Finding the pressure that gives SrSc2PbO6 (P4/mmm) a target volume per atom

The aim of this search is to find the pressure at which the volume per atom of SrSc2PbO6 (P4/mmm) reaches 13.5 Å³, within 0.1 Å³. The question is answered with MACE-MPA-0 calculations in MACE 0.3.16. It should be kept in mind that the runs are restricted to the settings 0, 3, 6 and 9 GPa.

The first calculation, at 0 GPa, gives 14.1 Å³. So far the value is too high. Since pressure lowers the volume per atom, the next setting should lie on the side that corrects this, and 6 GPa was chosen. It gave 13.5 Å³. With this result the target of 13.5 Å³ is met within the tolerance, and the search ends.